Search over the pressure for a desired volume per atom of GaAs (zinc blende)

We want to find the pressure at which GaAs (zinc blende) has a volume per atom of 22.53 Å³, allowing a tolerance of 0.03 Å³. The calculations use PBEsol in VASP 6.6.1. Only the settings 0, 0.5, 1, 1.5 and 2 GPa were available for the runs.

Starting at 1 GPa, we obtain 22.37 Å³.

With the value too low, the choice of the next setting follows from the fact that pressure lowers the volume per atom. Accordingly, 0 GPa is tried next, and it yields 22.67 Å³.

A straight line through the last two runs reaches the target at about 0.47 GPa. The nearest available setting is 0.5 GPa, which gives 22.52 Å³.

This is within the tolerance of the target, so the search ends here.